Pressure required for a target lattice parameter b in In2Cu2TeS3 (C2)

For In2Cu2TeS3 (C2), the pressure giving a lattice parameter b of 5.582 Å, within 0.004 Å, is located through PBEsol calculations in GPAW. The answer must come from runs at 0, 1, 2, 3 and 4 GPa, since these are the only settings that can be computed.

The first run, at 3 GPa, gives 5.599 Å.

The current value is too high, and pressure usually shortens the lattice parameters. The search therefore moves to 4 GPa. The result there is 5.579 Å.

That meets the target within the tolerance. The search stops here after two runs.